Reaching a set density in Mg4TeSe3 (Pm-3m) by changing the biaxial strain in the (111) plane

The question is at which biaxial strain in the (111) plane the density of Mg4TeSe3 (Pm-3m) reaches 4.21 g/cm³, within 0.01 g/cm³. We answer it with PBEsol calculations in SIESTA. Any run has to use one of -2, -1, 0, +1 and +2 %. Settings in between are not available.

The first run, at -2 %, gives 4.45 g/cm³. We are too high at the moment. We know that stretching a crystal usually lowers its density. That points to 0 %, which gives 4.33 g/cm³. Drawing a line through the last two points puts the target near +2.0 %. We take +2 %, the closest option, and get 4.21 g/cm³. That is within the tolerance, so the search stops here.